Pressure as a control on the volume per atom of Li2Se (antifluorite)

We sought the pressure at which the volume per atom of Li2Se (antifluorite) reached 16.8 Å³ to within 0.1 Å³, using PBEsol calculations in Quantum ESPRESSO. The search was limited to the settings for which runs were possible, namely 0, 1.5, 3 and 6 GPa.

The search began at 6 GPa, with a result of 15.3 Å³. The value was too low. Since pressure lowers the volume per atom, the next run used 1.5 GPa, which gave 16.8 Å³. It was within the tolerance, so the search stopped there.